Among 11 crystals of space group Cm, a crystal with a band gap of 1.63 eV is sought, with a tolerance of 0.10 eV. Each candidate is calculated in turn, using PBE in Quantum ESPRESSO.

The candidates are listed below together with their mean nearest-neighbour distance. Each value is taken from earlier calculations.

```
candidate   mean nearest-neighbour distance (Å)
Cd4Te3Se                                   2.78
YScGa4N6                                   2.00
HfSiGeN4                                   1.85
Sc3AlGa2N6                                 1.99
Al4AsP3                                    2.39
AlIn5As6                                   2.61
YAlGaN3                                    1.98
Zr2HfTiO8                                  2.02
ZrTa2CN2                                   2.12
Ge2BiSbTe5                                 2.83
BaPb3S2O10                                 1.81
```

Earlier results for crystals of space group Cm point to a relation between mean nearest-neighbour distance and band gap. A larger mean nearest-neighbour distance mostly comes with a smaller band gap. The search is guided by this relation.

1. The first candidate, Ge2BiSbTe5, gives 0.35 eV.
2. Being below the target, this calls for a candidate with a smaller mean nearest-neighbour distance. Al4AsP3, at 2.39 Å, gives 1.49 eV.
3. A result that is too low calls for a smaller mean nearest-neighbour distance. The candidate ZrTa2CN2 has 2.12 Å. It yields 0.00 eV.
4. The result for ZrTa2CN2 moved away from the target, against the rule of thumb. The mean nearest-neighbour distance is therefore not all that counts. Since the result is too low, HfSiGeN4 is chosen next for its smaller mean nearest-neighbour distance of 1.85 Å. It yields 1.60 eV.

The result meets the target of 1.63 eV within the tolerance. This crystal is the one sought, and the search ends after four runs.